Here 14 crystals that contain gallium are checked one at a time for a minimum direct gap of 0.7 eV, to within 0.1 eV, using WC in FLEUR. Relaxation of the structures was done separately, with r2SCAN. Already known for all candidates is the mean atomic mass, listed below.

```
candidate,structure,mean atomic mass (u)
YScGa4N6,Cm,41
GaAs,zinc blende,72
GaN,rock salt,42
InGaZnO4,R3m,45
Ga2CdO4,spinel,45
LiGaO2,I4_1/amd,27
GaIn3N4,R-3m,59
ScGaN2,Pmmn,36
GaAlP2,P3m1,40
Ga3As2P,I-4m2,65
Sr2GaSbO6,Fm-3m,46
Ga2CdS4,spinel,54
Sc2GaN3,I4/mmm,34
GaInAg2S4,I-4,66
```

We can use a trend seen before in crystals that contain gallium: a higher mean atomic mass mostly comes with a smaller minimum direct gap. It points to the next candidate.

We start with GaN and get 2.7 eV. The last result sits above the target. Next comes GaInAg2S4, with its higher mean atomic mass of 66 u, and it gives 0.6 eV. Found it after two runs. The search ends.